Among 10 crystals that contain zinc, a crystal with a band gap of 0.70 eV, within 0.09 eV, is sought. The candidates are calculated individually with PBEsol+D3(BJ) in GPAW 26.7.0. All calculations start from geometries previously relaxed with PBE.

Each candidate is listed below together with its known mean atomic mass.

```
candidate	structure	mean atomic mass (u)
Mg2Zn2TeSe3	Cm	67.99
CaZnSn2	P4/mmm	85.72
ZnBeSe2	I-42d	58.08
ZnSe	P6_3mc	72.18
ZnCu	CsCl type	64.46
ZnAg2SiSe4	I-4	78.14
Ba2ZnS3	P-6	72.70
ZnO	zinc blende	40.69
MgZnO2	Pmn2_1	30.42
Na2ZnS2	Ibam	35.10
```

For crystals that contain zinc, previous results indicate that the band gap is mostly smaller where the mean atomic mass is higher. The choice of candidates is guided accordingly.

The search starts with ZnSe, and the result is 1.08 eV.

The result is too high, so a crystal with a higher mean atomic mass is taken next: CaZnSn2, with a mean atomic mass of 85.72 u. It gives 0.00 eV.

Drawing a straight line through the last two points gives a mean atomic mass of approximately 76.94 u. Among the candidates not yet calculated, ZnAg2SiSe4 (78.14 u) is nearest, and it gives 0.67 eV.

With this result inside the tolerance, the crystal is identified and the search stops.